Which pressure puts the volume per atom of Cu2HgSiS4 (I-42m) at 17.4 Å³, within 0.1 Å³? Calculations with PET-MAD-S 1.6+D3(BJ) in UPET 0.3.1 settle it. Runs are only available at 0, 2, 4, 6 and 8 GPa.

The first run, at 0 GPa, gives 18.9 Å³.
The value is too high, and since pressure lowers the volume per atom, the next run uses 2 GPa. It gives 18.4 Å³.
A straight line through the last two runs reaches the target at about 6.0 GPa. The nearest available setting is 6 GPa, which gives 17.7 Å³.
Drawing a straight line through the last two results gives about 7.7 GPa. At 8 GPa, the closest setting, the result is 17.4 Å³.
That meets the target of 17.4 Å³ within the tolerance, so no further runs are needed.

The runs described above, in order:

```
pressure (GPa)  volume per atom (Å³)
0                               18.9
2                               18.4
6                               17.7
8                               17.4
```